Our aim is a volume per atom of 12.88 Å³ for Mg2ZnCdO4 (Pm), within 0.01 Å³. The setting to vary is the strain along [100] under uniaxial stress, and each run is a PBEsol calculation in Quantum ESPRESSO. Runs can be done at -0.8, 0, +0.8 and +1.6 %, but not at any setting in between or beyond.

A first calculation at 0 % yields 12.85 Å³.

So far the value is too low. Since stretching a crystal usually gives it more volume, the next setting to try is +0.8 %, which gives 12.88 Å³.

That falls close enough to 12.88 Å³, and the search is done.